Matching a target effective electron mass across crystals that contain oxygen

This page follows a search among 9 crystals that contain oxygen for an effective electron mass of 0.44 mₑ, within 0.03 mₑ. Each candidate gets its own revPBE calculation in VASP 6.6.1. The crystal structures used here are relaxed beforehand with PBE.

For each candidate, we already know the minimum direct gap from previous calculations. The table collects these values.

```
candidate	minimum direct gap (eV)
LuSc3O6 (R3)	4.478
YGaO3 (R-3c)	3.806
Ba2TiSnO6 (P4/mmm)	2.691
SnSiO4 (P2_1)	3.105
LaHf2CuO6 (P4/mmm)	1.155
SrSc2TiO6 (R32)	2.373
AgBiO2 (C2/c)	1.676
Ba2TiPbO6 (P4/mmm)	1.040
LaZr2CuO6 (P4/mmm)	1.105
```

Among crystals that contain oxygen, a larger minimum direct gap mostly goes with a larger effective electron mass, according to earlier results. This guides which candidate we try. Our first calculation, for Ba2TiPbO6, yields 0.28 mₑ. Too low, so we pick LaHf2CuO6, with a larger minimum direct gap of 1.155 eV, and get 0.44 mₑ. That makes this crystal the one we want, and we stop here.